## Finding a crystal with a given change in volume per atom among hydrogen-doped crystals that contain nitrogen

Using r2SCAN in VASP, I calculate the change in volume per atom of 11 hydrogen-doped crystals that contain nitrogen one at a time until one reaches 0.04 % within 0.01 %. The distance to the site's neighbours of each candidate is known from earlier calculations and is listed below.

```
candidate  crystal structure                     defect  mean distance to neighbours (Å)
Ta2CN                   Pmma  H-doped, cell of 32 atoms                           2.3229
Zr2HfCN2                P3m1  H-doped, cell of 24 atoms                           2.3458
Zr2HfN3               I4/mmm  H-doped, cell of 30 atoms                           2.2745
MoN                 P6_3/mmc  H-doped, cell of 32 atoms                           2.1562
ZrN                rock salt  H-doped, cell of 32 atoms                           2.2815
ZrHfN2                P4/mmm  H-doped, cell of 32 atoms                           2.2504
TaNb2N3                 Cmcm  H-doped, cell of 24 atoms                           2.2047
ZrHf2N2                  R3m  H-doped, cell of 35 atoms                           2.3332
TiN                rock salt  H-doped, cell of 32 atoms                           2.1490
Zr2Ti2CN3               R-3m  H-doped, cell of 32 atoms                           2.2835
Hf2CN                   P2/m  H-doped, cell of 24 atoms                           2.3400
```

Earlier results for hydrogen-doped crystals that contain nitrogen show that those with a larger distance to the site's neighbours mostly have a larger change in volume per atom. I use this to choose the next candidate.

The search begins with H-doped ZrHfN2. Its change in volume per atom is -0.08 %.

Below the target. A crystal with a larger distance to the site's neighbours comes next, H-doped Zr2Ti2CN3 with 2.2835 Å, giving 0.01 %.

Since this falls short, the next candidate should have a larger distance to the site's neighbours. I choose H-doped ZrHf2N2, at 2.3332 Å, and get 0.00 %.

The rule of thumb fails for H-doped ZrHf2N2: its result is further from the target. So the distance to the site's neighbours does not settle it, and I keep searching. To bring the value up, we move to H-doped Zr2HfCN2, whose distance to the site's neighbours of 2.3458 Å is larger. Its result is 0.04 %.

That matches the target of 0.04 % within the tolerance, and I stop after four runs.